Searching among crystals of space group C2 for a crystal with a chosen static permittivity

Calculations at the PBEsol level in VASP 6.6.1 are used here to find, one by one, which of 13 crystals of space group C2 has a static permittivity of 12.4, within 0.3. Listed here is minimum direct gap for the candidates, as found in earlier calculations.

| candidate | minimum direct gap (eV) |
|---|---|
| AlB2BiO6 | 4.436 |
| NaCuH2Se2 | 2.149 |
| AlBN2 | 2.598 |
| Li2Ga2TeO3 | 1.929 |
| ZrSi2O6 | 5.412 |
| Li2Ga2TeSe3 | 1.951 |
| HfSi2O6 | 5.310 |
| GeC3O8 | 4.201 |
| HfTi2O6 | 3.909 |
| Ti2GeO6 | 3.860 |
| SiGeSn2O8 | 2.634 |
| TiSi2O6 | 4.321 |
| AgAsO2 | 2.506 |

For crystals of space group C2, earlier results indicate that static permittivity mostly falls where minimum direct gap is larger. The search uses this to pick candidates.

For the first candidate, HfTi2O6, the static permittivity comes out at 6.4.

Since the result is too low, NaCuH2Se2 is chosen next for its smaller minimum direct gap of 2.149 eV, and it gives 7.6.

Too low. Next is Li2Ga2TeO3, whose minimum direct gap of 1.929 eV is smaller, with a result of 12.3.

The search is complete after three runs, since this crystal meets the target.